Which of 11 crystals of space group C2 has an effective electron mass of 0.120 mₑ, within 0.030 mₑ? We calculate the effective electron mass with PBE in SIESTA, one candidate at a time. A relaxation with r2SCAN precedes these calculations and fixes the crystal structures.

The following table gives, for every candidate, the band gap known from earlier calculations.

```
candidate      band gap (eV)
Hf3Ge3N8                1.77
ScAlSi2O7               4.53
LuInSi2O7               3.56
Sc2AlInSi4O14           3.92
Ga3InHg2Se8             1.04
LuYSi2O7                4.86
GaIn3Hg2Se8             0.88
Si5SnC6                 1.40
Si3Ge3N8                3.03
ScInSi2O7               3.62
Zr3Ge3N8                1.57
```

The choice of candidates draws on earlier results for crystals of space group C2: within this group, a larger effective electron mass mostly accompanies a larger band gap. We take Si3Ge3N8 first and obtain an effective electron mass of 0.405 mₑ. This result is too high, so we turn to a crystal with a smaller band gap: Hf3Ge3N8, whose band gap is 1.77 eV. It gives 0.668 mₑ. The rule of thumb fails for Hf3Ge3N8, whose result lies further from the target. The band gap therefore does not determine everything, and we carry on. We are above the target and move to GaIn3Hg2Se8, whose band gap of 0.88 eV is smaller. This gives 0.108 mₑ. Here the result agrees with the target of 0.120 mₑ, which identifies this crystal as the one sought.